Reaching a set density in Si3Ge (P3m1) by varying the biaxial strain in the (0001) plane

I looked for the biaxial strain in the (0001) plane at which the density of Si3Ge (P3m1) hits 3.19 g/cm³ (tolerance 0.01 g/cm³), using PBEsol in GPAW. Runs are only available at -1.6, -0.8, 0, +0.8 and +1.6 %.

At 0 % the result is 3.14 g/cm³. Since stretching a crystal usually lowers its density and the value so far is too low, -1.6 % is the next setting to try. It gives 3.22 g/cm³. A linear estimate from the last two runs points to about -1.00 %, so I ran the nearest setting, -0.8 %: 3.18 g/cm³. That is close enough, so the search stops after three runs.